For WMoO6 (P2_1/m), which biaxial strain in the (001) plane brings the band gap to 1.30 eV, give or take 0.03 eV? We find out by running rev-vdW-DF2 in Quantum ESPRESSO. Calculations can be done at -1, 0, +1 and +2 % and at no other settings.

The first run, at 0 %, gives 1.09 eV.

That is too low, and one run cannot tell us which way to go, so we try -1 % next. It gives 0.87 eV.

Going by a straight line through the two latest runs, the target sits at about +1.0 %. We run at +1 % and obtain 1.30 eV.

That is within the tolerance, so the search ends here after three runs.